# Search of crystals that contain tin for a given density

This search looks for a crystal among 10 crystals that contain tin whose density comes to 7.0 g/cm³, to within 0.2 g/cm³. Each is calculated in turn with SevenNet-l3i5 in SevenNet 0.13.0.

Mean atomic mass, already available, per candidate:

```
candidate,structure,mean atomic mass (u)
Fe2NiSn,F-43m,72.3
MgSnP2,P3m1,51.2
SiGe2Sn3N8,Pm,45.8
RuSn2,rutile,112.8
Sr2HfSnO6,I4/m,56.8
Al5Sn2,I4/mmm,53.2
Si7SnC8,P3m1,25.7
BaSnO3,R-3c,60.8
Si5Sn,Cmc2_1,43.2
Pd4GeSn,P-6m2,102.8
```

Earlier results on crystals that contain tin show a trend: where mean atomic mass is higher, density is mostly higher. Candidates are chosen with this in mind.

First candidate: MgSnP2. Density: 3.3 g/cm³.

Result too low. Next candidate Pd4GeSn, mean atomic mass 102.8 u, higher than before. Result 10.4 g/cm³.

From a linear estimate, the target lies at a mean atomic mass of about 78.1 u. Fe2NiSn has 72.3 u and yields 8.9 g/cm³.

This is too high, so a crystal with a lower mean atomic mass comes next: Al5Sn2, whose mean atomic mass is 53.2 u. It gives 4.4 g/cm³.

Straight-line estimate for mean atomic mass: 64.2 u. Of the remaining crystals, BaSnO3 (60.8 u) comes closest. Result 6.9 g/cm³.

Target met. This crystal ends the search after five runs.